## Screening crystals of space group I4/mmm by maximum zone-centre phonon frequency without LO shift

Goal of this workflow: among 14 crystals of space group I4/mmm, find one whose maximum zone-centre phonon frequency without LO shift is within 30.0 cm⁻¹ of 962.7 cm⁻¹. The candidates are calculated one at a time in Quantum ESPRESSO 7.5 at the LDA level. To guide the choice, here is the known mean atomic mass of each candidate.

| candidate | mean atomic mass (u) |
|---|---|
| CaRh2P2 | 61.6 |
| SrRh2P2 | 71.1 |
| Fe2Ni | 56.8 |
| Li2GeN2 | 22.9 |
| BaO2 | 56.4 |
| Ti2VC3 | 30.5 |
| Zr2N2O | 45.3 |
| NaBrF | 40.6 |
| TiGe3 | 66.4 |
| BaRh2P2 | 81.0 |
| HfTi2C3 | 51.7 |
| KLi2BN2 | 15.3 |
| Ca4P2O | 34.0 |
| Cs2HgF4 | 77.5 |

Earlier results for crystals of space group I4/mmm show that those with a higher mean atomic mass mostly have a lower maximum zone-centre phonon frequency without LO shift. This guides which candidate to try next.

The first candidate is TiGe3, and its maximum zone-centre phonon frequency without LO shift comes out at 221.3 cm⁻¹. Below target. Going to a lower mean atomic mass, we calculate Ti2VC3 (30.5 u) and get 715.9 cm⁻¹. The result is below the target. Next is KLi2BN2, whose mean atomic mass is lower at 15.3 u, and it comes out at 1721.2 cm⁻¹. The last two results, joined by a straight line, point to a mean atomic mass near 26.8 u. Running Li2GeN2, whose mean atomic mass of 22.9 u is the nearest among those left, gives 974.3 cm⁻¹. This crystal meets the target within the tolerance. The search took four runs in total.